Selection of a crystal with a given mean nearest-neighbour distance from crystals of space group R-3m

For 14 crystals of space group R-3m, the mean nearest-neighbour distance is computed one by one with LDA using VASP, until a value of 2.82 Å within 0.04 Å is found. The candidates are listed below together with their known mean atomic mass.

| candidate | mean atomic mass (u) |
|---|---|
| Mn2CO | 34.5 |
| Hf2Al3Ni | 82.8 |
| Nb6Zn7 | 78.1 |
| GaAgO2 | 52.4 |
| Ti2CN | 30.4 |
| CsYTe2 | 119.3 |
| MgHfSb2 | 111.6 |
| ZrGe5N8 | 40.5 |
| TaNb4N5 | 62.3 |
| ZnHgS2 | 82.5 |
| PtRu | 148.1 |
| MgIn | 69.6 |
| MgHfAs2 | 88.2 |
| Sc3In2N5 | 43.5 |

In earlier results for crystals of space group R-3m, the mean atomic mass and the mean nearest-neighbour distance mostly rise together: a higher mean atomic mass is accompanied by a larger mean nearest-neighbour distance. The choice of candidates follows this trend.

The first candidate is Sc3In2N5, and its mean nearest-neighbour distance comes out as 2.24 Å. As the value lies below the target, MgHfAs2 is selected, having a higher mean atomic mass of 88.2 u. It gives 2.69 Å. A straight line through the last two results puts the target at a mean atomic mass of about 101.1 u. Of the candidates left, MgHfSb2 comes nearest, at 111.6 u. It gives 2.88 Å. On the basis of the results obtained and the rule by which the search was guided, the wanted crystal is expected to have a mean atomic mass between 88.2 u and 111.6 u. No untried candidate falls within this range, and the search is therefore closed without a match. The closest result, 2.88 Å, was obtained for MgHfSb2.